We search 10 crystals that contain phosphorus for one with a band gap of 0.274 eV (to within 0.020 eV), calculating candidates one by one with PBEsol in GPAW 26.7.0. Structural relaxation was done separately, with PBE.

For all candidates, the mean atomic mass is known in advance:

```
candidate      structure  mean atomic mass (u)
ZrHfCuP           P2_1/m                    91
Ga3As2P               Cc                    65
LiNiPO4              R-3                    23
ZrHfCoP              P-1                    90
Al2Ga4Sb2AsP3         Cm                    62
AlSbPN               R3m                    48
In4SbAsP2           Pmm2                    90
Ga3As2P               Cm                    65
AlIn3SbP3           Pmm2                    73
MnZnPI              P3m1                    70
```

In earlier results for crystals that contain phosphorus, candidates with a higher mean atomic mass were mostly those with a smaller band gap. This informs which one we try next.

We start with LiNiPO4, which gives 1.457 eV. To bring the value down, the search moves to a higher mean atomic mass and takes AlIn3SbP3 (73 u), which gives 0.279 eV. With this result the crystal meets the target of 0.274 eV, and we stop after two runs.